For HfN (rock salt), the goal is a Drude plasma energy of 9.17 eV within 0.02 eV, and PBEsol calculations in the unnamed code are used to find the biaxial strain in the (001) plane that achieves it. Runs were possible at 0, +1, +2 and +3 % and at no other settings, which limits the question to these points.

Starting at 0 %, the calculation returns 9.32 eV. With the first run at a limit of the range and its value too high, the search could move in one direction only. It turned next to +1 %, and the result was 9.18 eV. The result falls within the tolerance, which ends the search after two runs.